Task: find the share of Al replaced by In at which the mean nearest-neighbour distance of AlN (rock salt) reached 2.03 Å, within 0.02 Å. Calculations were run with PBE in VASP. Only the settings 0, 25, 50, 75 and 100 % were available for runs.

The series began at 75 %, with a result of 2.29 Å. Too high. With only one point the direction was not known, so a second run followed at 50 %, giving 2.22 Å. Since the last step had not gone far enough, the next run went further, to 25 %, and gave 2.14 Å. Right direction, too short a step. Continued to 0 %: 2.03 Å. The result lay within the tolerance, so the search stopped there.